## Matching a wanted minimum direct gap within crystals of space group C2

The target is a minimum direct gap of 2.7 eV, within 0.2 eV. The candidates are 14 crystals of space group C2. Each is calculated in turn with HSE06@PBE in GPAW. The geometry of each crystal was first relaxed with PBEsol. For every candidate, the mean atomic mass is already known. It is listed below.

| candidate | mean atomic mass (u) |
|---|---|
| Al2B3N5 | 15.64 |
| Zn6Te5Se | 92.44 |
| Sn2Se3S | 84.40 |
| Si3GeC2 | 30.15 |
| HfSi2O6 | 36.74 |
| Si3Ge2SnN8 | 32.88 |
| K2Hg3Ge2S8 | 72.11 |
| HfMoO5 | 50.63 |
| Ge3CO8 | 29.82 |
| ZnIn2Te2Se2 | 101.17 |
| ZnCdBi4Se8 | 117.53 |
| CdHgSnSe2S2 | 93.40 |
| AlGa2In3P6 | 58.06 |
| Si2Ge3PbN8 | 42.38 |

The choice rests on earlier results for crystals of space group C2. There, a higher mean atomic mass mostly comes with a smaller minimum direct gap.

1. First candidate: AlGa2In3P6, with a minimum direct gap of 2.0 eV.
2. The value is too low. We choose Si2Ge3PbN8, whose mean atomic mass is lower, at 42.38 u. It returns 2.8 eV.

This crystal fits. The search is complete after two runs.